For K2Te (antifluorite), we search for the pressure that gives a volume per atom of 38.1 Å³ within 0.4 Å³. The runs use r2SCAN in VASP. Calculations are available only at 0, 1, 2 and 4 GPa.

Run one uses 0 GPa and gives 45.7 Å³.

Because pressure lowers the volume per atom, a result that is too high points to 2 GPa. That setting gives 41.0 Å³.

The last two runs suggest, by a straight line, about 3.2 GPa. The closest setting we can use is 4 GPa. It yields 38.0 Å³.

The tolerance is met, and the search ends here.